The search covers 9 crystals that contain selenium, with the goal of a transverse speed of sound of 1.4 km/s within 0.1 km/s. One candidate at a time is calculated with MACE-MPA-0, run in MACE 0.3.16. The mean atomic mass is already known for each candidate and is listed in the following table.

| candidate | structure | mean atomic mass (u) |
|---|---|---|
| Be3CdTe3Se | Pmm2 | 75.2 |
| MgInAgSe3 | Cm | 80.7 |
| Sn4SeSO6 | R3m | 56.8 |
| Cd4SeS3 | P-43m | 78.1 |
| Hf3SnSe8 | P2 | 107.2 |
| Li2VSe2 | P-4m2 | 44.6 |
| Hg4Te2SeS | Pmm2 | 146.1 |
| Zn3HgSe2S2 | P3m1 | 77.3 |
| HfTiSe4 | Pc | 90.4 |

In earlier results for crystals that contain selenium, candidates with a higher mean atomic mass have mostly had a lower transverse speed of sound. This is used here to narrow the choice. For Hf3SnSe8, the first candidate, the result is 1.7 km/s. As the result exceeds the target, we turn to a crystal with a higher mean atomic mass, namely Hg4Te2SeS (146.1 u), which yields 1.4 km/s. This crystal is therefore the one that was looked for, and the search ends here.